### Finding the biaxial strain in the (0001) plane that gives NiPdO2 (R-3m) a chosen volume per atom

We seek the biaxial strain in the (0001) plane at which NiPdO2 (R-3m) has a volume per atom of 10.268 Å³, within 0.010 Å³. The calculations use LDA in VASP. The available settings are -1, -0.5, 0, +0.5 and +1 %. No others can be used.

A run at 0 % comes first. It returns 10.132 Å³. The value so far is too low. We know that stretching a crystal usually gives it more volume. The next setting is therefore +1 %. It gives 10.273 Å³. This matches the target of 10.268 Å³ within the tolerance. The search ends after two runs.